### Locating a crystal with a given formation energy among crystals that contain zinc

Among 10 crystals that contain zinc, the one with a formation energy of -1.8692 eV/atom, within 0.0600 eV/atom, is sought. The formation energy is calculated for one candidate at a time, with PBEsol in VASP. For each candidate, volume per atom has already been calculated. The results are given in the table.

| candidate | structure | volume per atom (Å³) |
|---|---|---|
| Mg2Zn3BeTe6 | P3m1 | 28.67 |
| MgZn2O3 | C2/m | 9.62 |
| ZnCd4O5 | R-3m | 12.35 |
| Mg2ZnS3 | P-3m1 | 16.85 |
| Mg2Zn3CdS6 | P31m | 21.19 |
| Ti6ZnAlC2 | P4/mmm | 14.11 |
| Mg2ZnCuO4 | P4/mmm | 9.38 |
| LiZnAl | P4mm | 16.65 |
| Mg2ZnCdSeS3 | Amm2 | 23.01 |
| ZnCd2Se3 | P3m1 | 26.23 |

Earlier results for crystals that contain zinc show that those with a larger volume per atom mostly have a higher formation energy. This is used to guide the choice. A first calculation is made for Ti6ZnAlC2. It gives -0.5910 eV/atom. The result is too high. A smaller volume per atom is therefore sought. Mg2ZnCuO4 is chosen (9.38 Å³), and it gives -1.9041 eV/atom. This is the crystal that was looked for, and the search ends.